Searching films with (0001) faces for a target ionisation energy

Target: an ionisation energy of 8.705 eV ± 0.080 eV, sought among 10 films with (0001) faces. Each candidate is a separate LDA calculation in SIESTA 5.4.2. Structures were taken as relaxed with PBEsol prior to the calculations reported here. Values of band gap from earlier calculations are listed for every candidate below.

```
candidate	crystal structure	film	band gap (eV)
Ge3N4(0001)	–	8 Å, N at the surface	0.675
GaInO3(0001)	R-3	18.8 Å	1.729
Ge15Sb2N18(0001)	–	8 Å, Sb at the surface	0.711
InCu3O2(0001)	R-3m	6.5 Å	0.916
MgGeO3(0001)	R-3	18.3 Å	3.731
TiZnO3(0001)	R-3	13.8 Å	3.125
ScInO3(0001)	R-3	4.8 Å	2.285
Si7S2O12(0001)	–	13 Å, S at the surface	2.844
SiO2(0001)	P3_221	9.1 Å	3.786
Si3N4(0001)	P6_3/m	5.8 Å	2.272
```

Earlier results for films with (0001) faces show that those with a larger band gap mostly have a higher ionisation energy, and this guided the choice of candidates.

1. Starting with Ge15Sb2N18(0001), the calculated ionisation energy is 5.204 eV.
2. The value is below the target, so SiO2(0001) is chosen for its larger band gap of 3.786 eV. Its result is 8.661 eV.

The search ends with this crystal, whose result is within the tolerance.